Calculations with PBE in the unnamed plane-wave code determine the minimum optical phonon frequency of 9 crystals of space group P-3m1 that contain carbon, one at a time, until one comes to 68.42 cm⁻¹, within 3.00 cm⁻¹.

The following values of volume per atom come from earlier calculations on the candidates.

<table>
<tr><th>candidate</th><th>volume per atom (Å³)</th></tr>
<tr><td>Ge2C</td><td>15.82</td></tr>
<tr><td>HfNbAlC</td><td>15.68</td></tr>
<tr><td>Ti3Al2W3C4</td><td>12.39</td></tr>
<tr><td>Ti3CN2</td><td>9.78</td></tr>
<tr><td>Cs2PtC2</td><td>30.04</td></tr>
<tr><td>Rb2PtC2</td><td>27.19</td></tr>
<tr><td>K2PtC2</td><td>24.55</td></tr>
<tr><td>Ta3Al2W3C4</td><td>12.95</td></tr>
<tr><td>Ta2NbC3</td><td>11.23</td></tr>
</table>

Earlier data on crystals of space group P-3m1 that contain carbon show that the minimum optical phonon frequency is mostly lower where the volume per atom is larger. This holds for crystals of space group P-3m1 that contain carbon and directs the search.

1. First, Ti3CN2 is calculated: 167.42 cm⁻¹.
2. This is too high, so a crystal with a larger volume per atom is next: Rb2PtC2, at 27.19 Å³. It gives 35.43 cm⁻¹.
3. Linear estimation places the target at a volume per atom near 22.84 Å³. Among the candidates left, K2PtC2 lies nearest, at 24.55 Å³, and its result is 51.91 cm⁻¹.
4. This is too low, so a crystal with a smaller volume per atom is next: Ge2C, at 15.82 Å³. It gives 67.10 cm⁻¹.

This is the crystal sought. The search took four runs.